To find where the mean nearest-neighbour distance of Zn2Hg2TeSe3 (Pm) comes to 2.51 Å, within 0.01 Å, we vary the pressure and calculate each setting with PET-MAD-S 1.6+D3(BJ) in UPET. Only the settings 0, 2, 4 and 6 GPa are available for calculation.

We start at 0 GPa and obtain 2.54 Å. So far the result is too high, and physics points the way: pressure usually brings the atoms closer together. The search therefore tries 4 GPa and obtains 2.48 Å. Drawing a straight line through the two latest points puts the target near 2.0 GPa. At 2 GPa, the nearest setting we can use, the value is 2.51 Å. This one is within the tolerance, and the search finishes.

The following table collects each calculation from the text, in the sequence in which it ran.

| pressure (GPa) | mean nearest-neighbour distance (Å) |
|---|---|
| 0 | 2.54 |
| 4 | 2.48 |
| 2 | 2.51 |